# Minimum direct gap among crystals of three elements

For 17 crystals of three elements, the minimum direct gap is not yet known. The crystal that reaches 3.05 eV, within 0.20 eV, is located by calculating the candidates successively with HSE06@PBE in GPAW. Structural relaxation preceded these calculations and was carried out with LDA.

The following table gives the mean atomic mass of every candidate, which is available beforehand:

\begin{tabular}{lr}
\hline
candidate & mean atomic mass (u) \\
\hline
SnPbTe2 (R-3m) & 145.3 \\
K4BrCl3 (Pmmm) & 42.8 \\
Sr3Te2O9 (R-3c) & 47.3 \\
Si3SnO8 (P3m1) & 27.6 \\
Cd8SeS7 (P3m1) & 75.2 \\
ZrSiO4 (Cmmm) & 30.6 \\
CsPb2I5 (I4/mcm) & 147.7 \\
Al4AsP3 (Pmm2) & 34.5 \\
Zr3GeO8 (Pmm2) & 39.5 \\
GaAlSb2 (Cm) & 85.1 \\
Lu2CdS4 (spinel) & 84.4 \\
Al3As2P (P3m1) & 43.6 \\
Si5PbN8 (Pm) & 32.8 \\
GaAlAs2 (Pmc2\_1) & 61.6 \\
Ga2AsP (R3m) & 61.3 \\
CsPbI3 (cubic perovskite) & 144.2 \\
Sr3CaO8 (R-3) & 35.9 \\
\hline
\end{tabular}

For crystals of three elements, previous results indicate that the minimum direct gap is mostly smaller where the mean atomic mass is higher. The choice of the next candidate is based on this trend. The first candidate is Al4AsP3, for which the minimum direct gap comes out as 2.13 eV. Being too low, this result points to a crystal with a lower mean atomic mass. The choice falls on Si3SnO8 (27.6 u), which yields 5.23 eV. Being too high, this result points to a crystal with a higher mean atomic mass. The choice falls on Si5PbN8 (32.8 u), which yields 3.12 eV. This crystal therefore meets the requirement, and the search ends.